Finding a target mean nearest-neighbour distance among crystals that contain zirconium

Candidates: 9 crystals that contain zirconium. Target: a mean nearest-neighbour distance of 1.9690 Å, within 0.0300 Å. Method PBE, code SIESTA, one candidate per run. The following table gives the known mean atomic mass of every candidate.

```
candidate   structure  mean atomic mass (u)
ZrTaCu2          P4mm                 99.82
Sr2ZrSnO6        Pmm2                 48.12
ZrTiO4       I4_1/amd                 33.85
ZrHfGe2Se8       C222                 87.23
ZrTaCN         P4/mmm                 74.55
ZrHfN2           Pmma                 74.43
Ba3ZrHfO7        I4mm                 66.14
Zr3Hf3C2N2        R-3                 86.12
ZrGe2O6          C222                 36.94
```

The choice follows a trend seen in earlier results for crystals that contain zirconium: where the mean atomic mass is higher, the mean nearest-neighbour distance is mostly larger.

1. Starting with Zr3Hf3C2N2 gives a mean nearest-neighbour distance of 2.2778 Å.
2. Too high. The next choice is Ba3ZrHfO7, whose mean atomic mass is lower at 66.14 u. It yields 2.2748 Å.
3. The value is above the target, so ZrGe2O6 comes next. Its mean atomic mass, 36.94 u, is lower, and its result is 1.7951 Å.
4. A linear estimate from the last two results gives a mean atomic mass of about 47.53 u. The closest remaining candidate is Sr2ZrSnO6 (48.12 u), which yields 2.2222 Å.

Outcome: none. Interval for the mean atomic mass, from the results and the search rule: 36.94 u to 48.12 u. Untried candidates in that interval: none. Closest result: ZrGe2O6, 1.7951 Å.